### The biaxial strain in the (100) plane that gives NbAs (I4_1md) a chosen volume per atom

The task is to find a biaxial strain in the (100) plane for NbAs (I4_1md). At that biaxial strain in the (100) plane, the volume per atom should be 17.336 Å³, within 0.060 Å³. Calculations with PBE in CP2K 2026.2 answer this. The settings at which a calculation may be performed are restricted to -3, -1.5, 0, +1.5 and +3 %.

At 0 %, the first run yields 17.865 Å³. So far the result was too high. It is known that stretching a crystal usually gives it more volume. That pointed to −1.5 % as the next setting. The run gave 17.590 Å³.

Draw a straight line through the last two results. It meets the target near −2.9 %. The closest setting is −3 %, which gives 17.316 Å³. This result is within the tolerance. In total the search used three runs.

All runs are collected in the table below. The order is the order of calculation.

| strain (%) | volume per atom (Å³) |
|---|---|
| 0 | 17.865 |
| −1.5 | 17.590 |
| −3 | 17.316 |